Strain along [100] under uniaxial stress as a route to a target band gap in Mg2SeS (P-4m2)

The question here is the strain along [100] under uniaxial stress at which Mg2SeS (P-4m2) attains a band gap of 2.690 eV, within 0.007 eV, and it is answered by calculations with LDA in SIESTA. Runs could be performed at -3, -2, -1 and 0 % and at no other settings.

At 0 %, the first run yields 2.840 eV. With the first run placed at the extreme end of the range and its result too high, the search could only move in one direction. -2 % was therefore tried next, giving 2.752 eV. On a straight line through the two latest results, the target falls at about -3.4 %, and the run at -3 %, the nearest available setting, gives 2.695 eV. The result falls within the tolerance, which concluded the search.